### A search among films that contain barium for a crystal with a given surface energy

Aim of this experiment: find, among 10 films that contain barium, one with a surface energy of 0.8 J/m² (tolerance 0.1 J/m²). Method: PET-OMat-S in UPET, one candidate after the other. Earlier calculations already give the mean nearest-neighbour distance for every candidate. These values are collected in the following table.

```
candidate         crystal structure    film  mean nearest-neighbour distance (Å)
BaSrTiSnO6(100)                 I-4   8.5 Å                                2.072
Ba4In2Te2S5(100)             P4/mbm  12.7 Å                                2.765
BaCr2As2(101)                I4/mmm   7.8 Å                                2.627
BaNiS2(100)                  P4/nmm  10.8 Å                                2.478
Ba2Si(111)             antifluorite   4.6 Å                                3.528
BaNa9(11-20)                  P-6m2   3.9 Å                                3.472
BaFe2AsP(100)                  I4mm   5.8 Å                                2.437
Ba2CuO3(001)                   Immm   6.5 Å                                2.219
BaPt(11-20)               NiAs type   5.0 Å                                2.945
BaLi4N2(110)               I4_1/amd   4.1 Å                                1.975
```

For films that contain barium, earlier results indicate that the surface energy is mostly lower when the mean nearest-neighbour distance is larger. The next candidate is chosen with this in mind. The first calculation, for BaFe2AsP(100), gives 1.1 J/m². The result is above the target. We therefore choose a candidate with a larger mean nearest-neighbour distance, namely BaPt(11-20) (2.945 Å), and obtain 0.4 J/m². The last two results, on a straight line, point to a mean nearest-neighbour distance of roughly 2.655 Å. Among those left, BaCr2As2(101) is closest (2.627 Å). Result: 0.9 J/m². The search is complete: this is the crystal we were after, found after three runs.